The question is which biaxial strain in the (0001) plane brings the volume per atom of BiSbS2 (P3m1) to 26.408 Å³, within 0.020 Å³. Each run uses PET-OMat-S+D3(BJ) in UPET 0.3.1. Only the settings 0, +1.2, +2.4 and +3.6 % are available for runs.

The search starts at 0 % and gets 26.019 Å³. So far the result is too low, and stretching a crystal usually gives it more volume. The search therefore moves to +2.4 %: 26.336 Å³. The step helped but fell short. A run further on, at +3.6 %, yields 26.409 Å³. This is within tolerance of the target, 26.408 Å³, and the search ends after three runs.